Searching films with (11-20) faces for a chosen ionisation energy

Which of 12 films with (11-20) faces has an ionisation energy of 5.56 eV, within 0.08 eV? We calculate the ionisation energy for one candidate at a time with PBEsol+D3(BJ) in SIESTA. The band gap of every candidate is known from earlier calculations. The table lists them.

| candidate | crystal structure | film | band gap (eV) |
|---|---|---|---|
| LaAgF4(11-20) | R-3m | 4.1 Å | 3.735 |
| In2S3(11-20) | R-3c | 13.1 Å | 0.423 |
| KBiS2(11-20) | R-3m | 6.2 Å | 0.791 |
| AlInP2(11-20) | R3m | 4.0 Å | 1.903 |
| Sr2IN(11-20) | R-3m | 4.0 Å | 1.571 |
| Zn3Cd2S5(11-20) | R3m | 3.9 Å | 2.878 |
| Zn2AsBr(11-20) | R3m | 8.1 Å | 1.363 |
| MgZnO2(11-20) | P3m1 | 4.9 Å | 2.360 |
| Cd2HgS3(11-20) | P3m1 | 4.1 Å | 2.019 |
| CdS(11-20) | wurtzite | 4.1 Å | 2.606 |
| CdZnS2(11-20) | P3m1 | 7.9 Å | 2.406 |
| ZnCdSe2(11-20) | R3m | 4.1 Å | 2.360 |

Among films with (11-20) faces, those with a larger band gap mostly have a higher ionisation energy, according to earlier results. The search follows this.

The first calculation, for LaAgF4(11-20), gives an ionisation energy of 6.69 eV. We need to come down, so we choose CdS(11-20), whose band gap is smaller, at 2.606 eV. This gives 6.11 eV. A straight line through the last two results puts the target at a band gap of about 1.535 eV. The closest remaining candidate is Sr2IN(11-20), at 1.571 eV. It gives 2.47 eV. The last two results, joined by a straight line, point to a band gap of about 2.450 eV. Nearest among the remaining crystals is CdZnS2(11-20), with 2.406 eV. Its result is 6.26 eV. This lies above the target. We move to a smaller band gap and pick AlInP2(11-20) (1.903 eV). It gives 5.61 eV. This crystal fits. No further candidate is needed.